## Finding the biaxial strain in the (110) plane that gives Zn4Si3GeN8 (P-4) a chosen band gap

Our goal: tune the biaxial strain in the (110) plane until the band gap of Zn4Si3GeN8 (P-4) comes to 3.30 eV, to within 0.01 eV. Each run is an r2SCAN calculation done in VASP 6.6.1. The settings we can run are -0.8, 0, +0.8 and +1.6 %, and those are the only ones available to us.

At -0.8 %, our first calculation comes out at 3.46 eV. Starting at the edge of the available settings gave a value above what we want. Nothing lies past that edge, so the search can only continue inward, with 0 %. That run gives 3.39 eV.

A straight line through the last two runs reaches the target at about +1.03 %. The nearest setting we can use is +0.8 %, and it gives 3.30 eV. That is within the tolerance of the target, so the search ends here.

To keep track, this is the full list of runs, in the order they were done.

| strain (%) | band gap (eV) |
|---|---|
| -0.8 | 3.46 |
| 0 | 3.39 |
| 0.8 | 3.30 |